Among 11 crystals of four elements, the search looks for an effective hole mass of 1.3 mₑ, within 0.1 mₑ. Each candidate is calculated in turn with PBE+D3(BJ) in GPAW 26.7.0. Structural relaxation used a different method, PBE.

Candidates and their band gap, known from earlier calculations:

```
candidate  structure  band gap (eV)
LaLuAl2O6      I-42m           3.91
Cu3TeS3Cl        R3m           0.60
Al6SbAs4P         Cm           1.28
Sr6BiSbN2      Fm-3m           0.32
Zn2CdHgS4       P3m1           0.71
CdSi2SnO7         C2           2.61
AlB2AsP2        P3m1           0.47
NaBiP2Se6       P2_1           1.69
ZnCdBi4S8        I-4           1.17
AlInSbP           Cm           0.42
AlIn2As2P         Cm           0.46
```

Earlier results for crystals of four elements show that those with a larger band gap mostly have a larger effective hole mass. This guides the choice here.

1. Calculated first, AlIn2As2P has an effective hole mass of 0.1 mₑ.
2. Below the target. A larger band gap is tried with CdSi2SnO7 (2.61 eV), which gives 1.9 mₑ.
3. The last two results, on a straight line, call for a band gap near 1.89 eV. NaBiP2Se6 comes closest with 1.69 eV and gives 1.3 mₑ.

This crystal is the one looked for, found after three runs.